# What biaxial strain in the (001) plane gives Ta2Co (I4/mcm) the strain normal to the plane we want?

At which biaxial strain in the (001) plane does the strain normal to the plane of Ta2Co (I4/mcm) reach -1.179 %, give or take 0.200 %? Calculations with EAM in LAMMPS can answer that. Results can be obtained for -2, -1, +1 and +2 % and nothing in between.

The first run, at -2 %, gives 2.732 %. With the current value too high, we can use a simple physical fact. A crystal that is stretched in a plane usually gets thinner across it. Following this, the search moves to -1 % and obtains 1.338 %. The last two runs, joined by a straight line, reach the target at roughly +0.8 %. So the next run is at +1 %, the nearest setting available, giving -1.161 %. This is close enough to the target of -1.179 %, and the search stops.